At what pressure does Si3Sn (P3m1) have a minimum optical phonon frequency of 53.09 cm⁻¹, to within 0.80 cm⁻¹? I find out with calculations in tblite, using GFN1-xTB. For this question I am restricted to runs at 0, 1, 2 and 3 GPa.

A first calculation at 0 GPa yields 54.75 cm⁻¹. The first run used a setting at one end of the available range, and its result was too high. Only the settings on one side of it are left, so I run 1 GPa next. It gives 50.89 cm⁻¹. No available setting meets the target. The neighbouring settings 0 GPa and 1 GPa give results on either side of 53.09 cm⁻¹, and neither is close enough. I report 0 GPa as the closest, with 54.75 cm⁻¹, and estimate by linear interpolation that the target would be reached at about 0.4 GPa.